# On the thickness of a film with (11-20) faces required for a prescribed surface energy of TaMoCN (P-6m2)

The target is a surface energy of 1.368 J/m² for TaMoCN (P-6m2), within 0.010 J/m². The corresponding thickness of a film with (11-20) faces is located by a sequence of r2SCAN calculations in the unnamed plane-wave code. Within the present scheme, calculations are possible exclusively at 5.4, 7.2, 9 and 10.8 Å.

A first calculation at 10.8 Å gives 1.410 J/m².

The search began at an extreme of the available settings. The value obtained there was too high, which leaves only settings on one side. Of these, 9 Å is taken next and gives 1.363 J/m².

The target, 1.368 J/m², is thus reached within the tolerance after two runs.